Finding which of the crystals of space group P-3m1 reach a wanted basal-plane phonon-limited resistivity at 300 K

A basal-plane phonon-limited resistivity at 300 K of 32 μΩ cm, within 1 μΩ cm, is the target. The 10 candidates are crystals of space group P-3m1, and each is calculated individually with r2SCAN in the unnamed plane-wave code.

For each candidate, the Drude plasma energy is available from earlier calculations. The table that follows gives these values.

| candidate | Drude plasma energy (eV) |
|---|---|
| Al3CoNi2 | 5.666 |
| Ti3C2N | 5.093 |
| CoAuSn2 | 5.921 |
| Y3Sb2S | 3.357 |
| Al2Ni | 6.377 |
| TaVC2 | 4.377 |
| Sc3Sb2S | 3.230 |
| VWC2 | 5.016 |
| TiNb2C3 | 6.179 |
| La3Sb2S | 2.857 |

For crystals of space group P-3m1, earlier results link Drude plasma energy and basal-plane phonon-limited resistivity at 300 K. Those with a higher Drude plasma energy mostly have a lower basal-plane phonon-limited resistivity at 300 K. This relation guides the choice.

Beginning with Y3Sb2S, the calculated basal-plane phonon-limited resistivity at 300 K is 34 μΩ cm. Since the result lies above the target, a crystal with a higher Drude plasma energy is taken next: TaVC2, at 4.377 eV, which gives 43 μΩ cm. The result for TaVC2 moved away from the target, against the rule of thumb. The Drude plasma energy is therefore not all that counts. Since the result lies above the target, a crystal with a higher Drude plasma energy is taken next: Ti3C2N, at 5.093 eV, which gives 11 μΩ cm. Line through the last two results: Drude plasma energy ≈ 4.623 eV. Nearest candidate left is VWC2 at 5.016 eV. It gives 32 μΩ cm. This value is within the tolerance. The search thus ends after four runs with this crystal.